The aim is to find the biaxial strain in its plane at which CrBrO (single layer) has an ionisation energy of 4.81 eV, to within 0.03 eV. Runs are made with PBEsol in Quantum ESPRESSO. The available settings are -3, -1.5, 0, +1.5 and +3 %. Runs at other values are not possible.

We start at 0 % and obtain 5.13 eV. The value is above the target. With a single point the direction is not yet known, so we try −3 % next and get 4.82 eV. With this, the target 4.81 eV is met within the tolerance. The search is complete.